Which of 16 crystals with the zinc-blende structure has a lattice parameter a of 6.101 Å, within 0.080 Å? The lattice parameter a is calculated for one candidate at a time with AM05 in VASP.

The table lists the known mean atomic mass of every candidate.

\begin{tabular}{lr}
\hline
candidate & mean atomic mass (u) \\
\hline
BeTe & 68 \\
MgS & 28 \\
HgS & 116 \\
ZnSe & 72 \\
BeSe & 44 \\
PtSi & 112 \\
GaN & 42 \\
AlN & 20 \\
CdTe & 120 \\
HgSe & 140 \\
SiC & 20 \\
GePb & 140 \\
SiGe & 50 \\
InGe & 94 \\
BAs & 43 \\
GaAs & 72 \\
\hline
\end{tabular}

Earlier results for crystals with the zinc-blende structure show that those with a higher mean atomic mass mostly have a larger lattice parameter a. This guides the choice.

The first calculation, for ZnSe, gives a lattice parameter a of 5.653 Å.

The last result is below the target, so InGe follows, whose mean atomic mass of 94 u is higher. It yields 6.141 Å.

This crystal is the match, and the search concludes.